At which biaxial strain in the (0001) plane does the volume per atom of NbFeSe4 (P-6m2) reach 19.9 Å³, within 0.1 Å³? Calculations with rev-vdW-DF2 in VASP 6.6.1 answer this. The available settings are limited to -2.4, -1.2, 0, +1.2 and +2.4 %.

A first run at 0 % yields 20.3 Å³. The value so far is too high. Since stretching a crystal usually gives it more volume, the next run uses -2.4 %, which gives 19.6 Å³. The last two runs, joined by a straight line, put the target at about -1.4 %. The run at -1.2 %, nearest available, gives 19.9 Å³. With 19.9 Å³, the run at -1.2 % meets the target after three runs.

The following table collects the runs in the sequence in which they were performed.

| strain (%) | volume per atom (Å³) |
|---|---|
| 0 | 20.3 |
| -2.4 | 19.6 |
| -1.2 | 19.9 |